# A search of crystals of space group P6_3mc for a given band gap

Among 10 crystals of space group P6_3mc, one with a band gap of 0.756 eV, within 0.040 eV, is sought. Calculations use PBE in CP2K 2026.2, one candidate per run. The calculations used structures previously relaxed with r2SCAN. Each candidate's mean atomic mass is known in advance:

```
candidate	mean atomic mass (u)
ScCdGe	76.7
ZnS	48.7
HgS	116.3
TiAlWC	67.7
CdS	72.2
ZrSiC2	35.8
ZnHgS2	82.5
ZnPbSeS	95.9
NbAlWC	78.9
ScAuGe	104.9
```

Earlier results for crystals of space group P6_3mc mostly pair a higher mean atomic mass with a smaller band gap. The next candidate is chosen on that basis. First run: HgS, giving 0.000 eV. To raise the value, ZnPbSeS (mean atomic mass 95.9 u, so lower) is tried: 0.567 eV. The last two results, joined by a straight line, point to a mean atomic mass of about 89.1 u. Next is ZnHgS2 (82.5 u): 0.391 eV. ZnHgS2 shifted the value the wrong way. Mean atomic mass does not account for everything here. TiAlWC follows, chosen for its lower mean atomic mass of 67.7 u. Result: 0.000 eV. The rule of thumb fails for TiAlWC: its result is further from the target. Factors besides mean atomic mass play a part. ZrSiC2 follows, chosen for its lower mean atomic mass of 35.8 u. Result: 0.735 eV. The target is met within the tolerance, and this crystal ends the search.